Search among 12 crystals that contain gallium for a bulk modulus of 143.9 GPa within 4.0 GPa, calculating one candidate at a time with PET-OMat-S in UPET 0.3.1. From earlier calculations, the candidates have the following volumes per atom.

```
candidate      structure  volume per atom (Å³)
Ga2InAs2P           Imm2                  24.6
Al2Ga2Sb3As           C2                  28.4
Ga3InSbAs3          Amm2                  26.9
ScAl3Ga4S12           R3                  18.7
Ga3InN4             P3m1                  12.8
GaBi         zinc blende                  33.9
Ga4BiSbAs2          Pmm2                  27.7
LiGaTe2            I-42d                  30.8
Ga2S3               R-3c                  18.8
Ta6ZnBeGa2          Amm2                  16.1
AlGaNiPd            P4mm                  13.5
GaIn2N3               Cm                  14.5
```

For crystals that contain gallium, earlier results link a larger volume per atom mostly to a lower bulk modulus, which guides the next choice.

The first candidate, Ga2InAs2P, gives 60.4 GPa. The value lies below the target, and a candidate with a smaller volume per atom is taken: Ga3InN4 (12.8 Å³), which gives 146.8 GPa. That meets the target. The search ends with this crystal after two runs.